Among 11 crystals that contain sulfur, one with an effective electron mass of 1.0 mₑ, within 0.1 mₑ, was searched for by calculating candidates one by one with r2SCAN in VASP. Earlier calculations provide the minimum direct gap for every candidate, as given below.

<table>
<tr><th>candidate</th><th>minimum direct gap (eV)</th></tr>
<tr><td>PtSnSeS3 (Ima2)</td><td>1.00</td></tr>
<tr><td>ZnCuAgSiS4 (I-4)</td><td>1.56</td></tr>
<tr><td>CuSiSbS (R3m)</td><td>1.17</td></tr>
<tr><td>CsInMoS4 (F-43m)</td><td>1.35</td></tr>
<tr><td>Y2CdS4 (spinel)</td><td>1.58</td></tr>
<tr><td>Cd3TeSeS (P3m1)</td><td>0.42</td></tr>
<tr><td>Zn3Cd3Te4S2 (Pm)</td><td>0.64</td></tr>
<tr><td>Mg5ZnS6 (C2/m)</td><td>2.77</td></tr>
<tr><td>CaAlSbS (R3m)</td><td>2.01</td></tr>
<tr><td>BaPtS3 (P6_3/mmc)</td><td>1.15</td></tr>
<tr><td>LaTlS2 (R-3m)</td><td>2.92</td></tr>
</table>

In earlier results for crystals that contain sulfur, those with a larger minimum direct gap were mostly found to have a larger effective electron mass, and the candidates were selected accordingly.

With CuSiSbS as the first candidate, the effective electron mass is 0.2 mₑ. Being too low, the value calls for a larger minimum direct gap. For LaTlS2, with 2.92 eV, the result is 1.1 mₑ. With this result within the tolerance, the crystal meets the target of 1.0 mₑ, and no further candidates were examined.